The task was to find a crystal with an elastic constant C44 of 55.61 GPa, within 4.00 GPa, among 11 crystals of three elements. Calculations used PET-OMat-S in UPET, one crystal after another.

The table shows the volume per atom of the candidates, as found in earlier calculations.

| candidate | structure | volume per atom (Å³) |
|---|---|---|
| Sr3AlN3 | P6_3/m | 19.6 |
| Al8Pt3Ru5 | Pm-3m | 13.7 |
| Zn3CdO4 | P-4m2 | 13.4 |
| FeAgP | P-62m | 15.0 |
| Fe2CoPt5 | P4/mmm | 14.3 |
| VMoN2 | R-3m | 9.5 |
| Cd7HgSe8 | P3m1 | 30.0 |
| NiIrAs | P4/nmm | 13.6 |
| Al4CuIr | P4/mmm | 17.0 |
| Li2MnSn | Heusler | 16.7 |
| TaCo6W | P-6m2 | 11.8 |

The choice followed earlier results for crystals of three elements. In these, the elastic constant C44 was mostly lower where the volume per atom was larger.

The first candidate was Al8Pt3Ru5. Its elastic constant C44 came out as 112.36 GPa. Above the target. A crystal with a larger volume per atom was needed. We took Sr3AlN3 (19.6 Å³), which gave 36.56 GPa. From the last two results, a straight line pointed to a volume per atom near 18.1 Å³. We took Al4CuIr, whose volume per atom was 17.0 Å³. It gave 44.84 GPa. That was too low. So a crystal with a smaller volume per atom came next: Li2MnSn, with 16.7 Å³. It gave 53.50 GPa. That was within the tolerance, so this crystal was the one sought. No more crystals were tried.